The aim is to find, among 12 crystals that contain silicon, one with a band gap of 6.702 eV (tolerance 0.300 eV). Candidates are calculated one by one using r2SCAN+D3(BJ) in VASP. Geometry relaxation was done separately with r2SCAN, and the resulting structures were used as they stood.

The mean atomic mass of each candidate is already known and is listed below.

```
candidate              mean atomic mass (u)
SiSnPbC (Pmm2)                        91.50
Al2SiO5 (C2/c)                        20.26
Cu2HgSiTe4 (Aem2)                    108.27
SiGe3 (Imm2)                          61.49
NaAlSi (P4/nmm)                       26.02
SiSn7 (P3m1)                         107.38
Si3N4 (Fd-3m)                         20.04
ZnCu2SiSe4 (I-4)                      67.06
Si4Ge3Pb2C3 (Cm)                      65.06
LaSi2 (I4_1/amd)                      65.03
SiO2 (P3_221)                         20.03
Na2La2Si3O10 (I4/mmm)                 33.41
```

Earlier results for crystals that contain silicon show that those with a higher mean atomic mass mostly have a smaller band gap, and this guided the choice of candidates. A first calculation for Cu2HgSiTe4 returns 0.357 eV. As the result falls short of the target, the next candidate has a lower mean atomic mass. Na2La2Si3O10 (33.41 u) yields 3.378 eV. To bring the value up, a candidate with a lower mean atomic mass is needed. Si3N4, whose mean atomic mass is 20.04 u, gives 4.033 eV. Too low. Moving to a lower mean atomic mass, the search takes SiO2, at 20.03 u, which returns 6.588 eV. The search ends with this crystal, whose result is within the tolerance.